Calculations with r2SCAN in VASP 6.6.1 are used to find the biaxial strain in the (100) plane at which the minimum direct gap of Ga3AlAs4 (I-42m) is 1.33 eV, within 0.01 eV. The set of settings at which runs are possible is limited to 0, +0.5, +1 and +1.5 %.

Starting at +1 %, the calculation returns 1.18 eV. The first result lies below the target, but the direction in which to proceed cannot be inferred from one run. At +0.5 %, the value is 1.25 eV. Linear estimation from the last two results places the target near -0.07 %. The closest setting available is 0 %, where the value is 1.33 eV. Since this is within the tolerance, the search terminates here, having required three runs.

All runs discussed in this section are summarised in the table below, in the order of execution.

| strain (%) | minimum direct gap (eV) |
|---|---|
| 1 | 1.18 |
| 0.5 | 1.25 |
| 0 | 1.33 |